The task is to pick from 11 crystals with the spinel structure the one whose band gap is 4.9 eV, to within 0.2 eV. Each candidate in turn is calculated with r2SCAN, using GPAW 26.7.0.

Each candidate's formation energy, taken from earlier calculations:

```
candidate	formation energy (eV/atom)
CaY2Se4	-2.1947
Al2CuO4	-2.4594
CuRh2Te4	-0.4210
ZnIn2S4	-0.8531
MgAl2O4	-3.2234
Co2NiS4	-0.5661
ZnAl2O4	-2.8669
CuRh2Se4	-0.4744
Sc2CdS4	-1.8603
CuRh2S4	-0.5798
ZnIn2Se4	-0.7157
```

Among crystals with the spinel structure, those with a higher formation energy mostly have a smaller band gap, according to earlier results. The search follows this. We start with Al2CuO4, which gives 0.0 eV. The result falls short of the target, so a lower formation energy is needed. MgAl2O4 has -3.2234 eV/atom and gives 6.1 eV. Assuming a straight line through the last two results, the target lies at a formation energy of about -3.0731 eV/atom. We pick ZnAl2O4, whose formation energy of -2.8669 eV/atom is closest, and get 4.8 eV. This crystal fits. No further candidate is needed.